Finding a target density among crystals that contain indium

To find a crystal with a density of 5.3 g/cm³, within 0.1 g/cm³, candidates from a set of 11 crystals that contain indium are calculated one by one. The calculations use PBE+D3(BJ) in GPAW 26.7.0.

For every candidate, the mean atomic mass is already known. It is given in the following table.

```
candidate,structure,mean atomic mass (u)
VInP2Br2,P-6m2,64.59
VInP2I2,P-6m2,80.25
GaInAg2Te4,I-4,113.84
In4SeS3,P3m1,79.30
InCuCl4,P2/m,53.36
Al2GaIn9Te3Se9,P31m,93.78
In8CuAg3,C222,108.81
ScIn2AsP2,P-6m2,68.58
InSb3Te6,Cm,124.57
In2SbAsTe5Se,Pm,114.33
Ga3InTe4,P3m1,104.30
```

Among crystals that contain indium, earlier results suggest that a higher mean atomic mass mostly goes with a higher density. The search uses this to choose the next candidate.

The search starts with In8CuAg3, whose density turns out to be 8.5 g/cm³. Too high, so the next choice is InCuCl4, whose mean atomic mass is lower (53.36 u). The result is 3.9 g/cm³. Drawing a straight line through the last two points gives a mean atomic mass of roughly 70.24 u for the target, and the nearest remaining candidate, ScIn2AsP2 (68.58 u), yields 4.2 g/cm³. To bring the result up, the search picks a crystal with a higher mean atomic mass: VInP2I2 (80.25 u). It gives 5.3 g/cm³. The search stops here, since this crystal is the one that was looked for.